We sought the pressure at which the lattice parameter a of ZrO2 (P4_2/nmc) reached 3.5701 Å to within 0.0020 Å, using r2SCAN calculations in VASP 6.6.1. The search was limited to the settings for which runs were possible, namely 0, 2.5, 5 and 7.5 GPa.

We started at 0 GPa, which gave 3.6034 Å. 5 GPa came next and gave 3.5799 Å. It was chosen because the value had been too high and pressure usually shortens the lattice parameters. From a straight line through the last two points, the target lay at about 7.1 GPa. The run at 7.5 GPa, the nearest setting, gave 3.5691 Å. It was within the tolerance, so the search stopped there.